# Protocol: the share of N replaced by P needed for a target lattice parameter b of Al2In3AsN4 (R3m)

Using UPET with PET-OMAD-S, I determine at which share of N replaced by P the lattice parameter b of Al2In3AsN4 (R3m) is 3.499 Å, to within 0.030 Å. My calculations are restricted to the settings 0, 50, 87.5 and 100 %, so I cannot evaluate any value in between.

I begin with a run at 100 % and obtain 4.069 Å. Because the starting setting was already at the edge of the range and its result was too high, the search can only move in one direction. I take 50 % and obtain 3.793 Å. The direction was right, but the step too short. At 0 %, further on, the result is 3.502 Å. With this the target is met, and I close the search after three runs.